### Search over strain along [110] under uniaxial stress for the maximum zone-centre phonon frequency without LO shift of PbTiO3 (P4mm)

At which strain along [110] under uniaxial stress does PbTiO3 (P4mm) have a maximum zone-centre phonon frequency without LO shift of 702 cm⁻¹? Tolerance 3 cm⁻¹. Runs use PET-OMat-S+D3(BJ) in UPET. The available settings are -1.6, -0.8, 0, +0.8 and +1.6 %. Nothing in between can be run.

Run 1, at 0 %, gives 667 cm⁻¹. Value too low so far. Direction unknown, so tried +1.6 %. Got 641 cm⁻¹. A line through the last two points hits the target near -2.15 %. Closest option is -1.6 %. Got 704 cm⁻¹. This meets the target of 702 cm⁻¹. Done after three runs.